Calculations with PBEsol in Quantum ESPRESSO are used to determine the biaxial strain in the (11-20) plane at which LiAlO2 (R-3m) reaches a longitudinal speed of sound of 9.076 km/s, allowing a deviation of 0.030 km/s. Calculations are available only at -0.8, 0, +0.8 and +1.6 %, so the answer can be given only in terms of these settings.

The first setting tried is 0 %, which gives 9.254 km/s. The value lies above the target, but one run alone cannot show which way to go, and a second run at +0.8 % therefore follows. It gives 9.063 km/s. Since this agrees with the target of 9.076 km/s within the tolerance, no further runs are needed. Interpolation between the calculated points places the setting for exactly 9.076 km/s at about +0.746 %.